Searching crystals that contain tungsten for a given volume per atom

Which of 13 crystals that contain tungsten has a volume per atom of 26.01 Å³, within 0.60 Å³? The volume per atom was calculated for one candidate at a time with r2SCAN+rVV10+SOC in the unnamed code. For every candidate, the mean atomic mass is known beforehand and given below.

| candidate | structure | mean atomic mass (u) |
|---|---|---|
| WSe2 | P6_3/mmc | 113.93 |
| AlWN2 | P3m1 | 59.71 |
| NbWMo2S8 | P-6m2 | 60.43 |
| WSiC2 | P6_3mc | 58.99 |
| TaWN2 | P3m1 | 98.20 |
| WSeS | P-6m2 | 98.29 |
| WS2 | P6_3/mmc | 82.65 |
| WMoN2 | P3m1 | 76.95 |
| WTe2 | P6_3/mmc | 146.35 |
| WTe2 | Pmn2_1 | 146.35 |
| WSi2 | P6_222 | 80.00 |
| WTe2 | Pa-3 | 146.35 |
| WO2 | P6_3/mmc | 71.95 |

In earlier results for crystals that contain tungsten, crystals with a higher mean atomic mass have mostly shown a larger volume per atom. This observation is used to choose among the candidates. The search begins with WSi2, which gives 13.27 Å³. The next candidate is WTe2 (P6_3/mmc), selected for its higher mean atomic mass of 146.35 u, since the previous value was too low. Its result is 25.68 Å³. The result falls within the tolerance, so this crystal is the one that was looked for, and the search ends after two runs.